For SiSn (P-6m2), the aim is a lattice parameter a of 4.228 Å, within 0.002 Å, and the quantity to be varied is the share of Sn replaced by Pb. The calculations were carried out at the PBEsol level in GPAW. Calculations are, however, available only at 0, 5.56, 12.5 and 25 %, so the answer must be drawn from these settings alone.

We begin at 12.5 %, which gives 4.232 Å. As the value is above the target and the direction is not yet known, a second point is taken at 0 %, giving 4.218 Å. As the target is bracketed by 0 % and 12.5 %, the next point is taken at 5.56 %, within that interval, giving 4.228 Å. The target of 4.228 Å is thereby met to within the tolerance, and the search stops here.